For ZrMoS5 (I4mm), the pressure giving a volume per atom of 22.995 Å³ within 0.100 Å³ is sought through GFN1-xTB calculations in tblite 0.8.0. We considered exclusively the values 0, 2, 4 and 6 GPa.

Initially, at 0 GPa, the value is 34.072 Å³. Because pressure lowers the volume per atom, a result that is too high points to 4 GPa as the next setting. This run gives 23.269 Å³. Moving further in the same direction, we run at 6 GPa and obtain 22.621 Å³. For the target of 22.995 Å³, the two neighbouring settings 4 GPa and 6 GPa give results on either side, both outside the tolerance. Closest among them is 4 GPa, with 23.269 Å³. Drawing a straight line between the two results gives about 4.8 GPa.